Searching crystals that contain nitrogen for a chosen band gap

Which of 10 crystals that contain nitrogen has a band gap of 4.869 eV, within 0.200 eV? To answer this, we calculate the band gap with PBEsol+D3(BJ) in Quantum ESPRESSO, one candidate at a time. These calculations start from structures that had been relaxed with r2SCAN, not with the method used for the values themselves.

The mean atomic mass is already known for every candidate and is listed in the table below.

```
candidate  structure  mean atomic mass (u)
CdGeN2         I-42d                    53
GaN         wurtzite                    42
In4SbP2N         R3m                    82
Si2N2O        Cmc2_1                    20
NaAuC2N2         R-3                    45
Ca2N            R-3m                    31
Ba2N            R-3m                    96
AlN        NiAs type                    20
Ga2AsN         P-4m2                    57
Ga2AsN           R3m                    57
```

Earlier results for crystals that contain nitrogen show that those with a higher mean atomic mass mostly have a smaller band gap, and this guides the choice of candidates.

For the first candidate, NaAuC2N2, the band gap is 1.317 eV.

Below the target: a lower mean atomic mass is needed, and AlN, at 20 u, gives 4.788 eV.

That is close enough to 4.869 eV, and the search ends with this crystal.